### Finding a crystal with a chosen Debye temperature among crystals of space group R-3m

The question in this section is which of 15 crystals of space group R-3m has a Debye temperature of 238 K, to within 10 K. The Debye temperature was calculated one candidate at a time with MACE-MPA-0 in MACE.

Earlier calculations give the volume per atom for every candidate, as shown in the following table.

```
candidate   volume per atom (Å³)
MnFe2Co                    11.16
Mg3ZnSi2O8                  9.86
CoAg3                      16.39
TaNb                       18.71
Y2AlGa2N5                  11.37
Cr4MoN5                     9.08
Zr2Hf3N5                   11.89
Ti2Co3Ag                   13.99
ZnPtO2                     11.88
CaLi4ZnSn2                 19.95
Ge3Sn3P8                   22.01
RhPb                       20.23
LaSm                       35.45
Sn2SO3                     17.09
ZnNiSe2                    17.57
```

Previous results indicate that, for crystals of space group R-3m, those with a larger volume per atom tend to have a lower Debye temperature. I used this to select the candidates.

For the first candidate, Y2AlGa2N5, the Debye temperature is 484 K. Since the result is too high, I moved to Ge3Sn3P8, whose volume per atom is larger at 22.01 Å³, and this gives 234 K. This is within the tolerance, so this crystal is the one that was being looked for.